Runs with r2SCAN in the unnamed code search for the share of Sr replaced by Ba that brings the distance to the site's neighbours of SrO2 (Cmcm) to 2.6439 Å, within 0.0006 Å. At 0, 6.25, 12.5 and 25 % a run is possible, and at no other setting.

At 12.5 %, the first result is 2.6455 Å. The value exceeds the target. To find the direction, a second run is made at 25 %. Result: 2.6540 Å. The step made things worse. So the next run goes the opposite way, to 0 %, and returns 2.5446 Å. Results at 0 % and 12.5 % bracket the target. The next run is at 6.25 %, in between, giving 2.6439 Å. This lies within the tolerance. Done in four runs.